## Which of the crystals of space group P31m has the effective hole mass we need

We are looking among 11 crystals of space group P31m for one with an effective hole mass of 0.48 mₑ, to within 0.02 mₑ. Each candidate is calculated separately with PBEsol in Quantum ESPRESSO 7.5.

Earlier calculations give the band gap for each candidate, as listed below.

```
candidate   band gap (eV)
AlIn2B3N6            1.94
Al5GaN6              3.68
Ga6P5N               0.64
AlGa5N6              2.26
Zn5CdTe6             1.11
Al3GaB2P6            0.82
Al2GaB3N6            3.84
GeSn5C6              1.25
AlGa2In3N6           0.56
Sc2Al3InN6           2.58
AlGa5P6              1.39
```

For crystals of space group P31m, earlier results show an effective hole mass that is mostly larger where the band gap is larger. We let this guide which candidate to try. The first candidate is Zn5CdTe6. Its effective hole mass comes out as 0.21 mₑ. Too low. The next candidate is AlGa5P6, with a larger band gap of 1.39 eV, and it gives 0.28 mₑ. From the two latest results, a straight line gives a band gap of roughly 2.19 eV. Among those left, AlGa5N6 is nearest with 2.26 eV, and its result is 0.47 mₑ. That is within the tolerance, so this is the crystal we were looking for.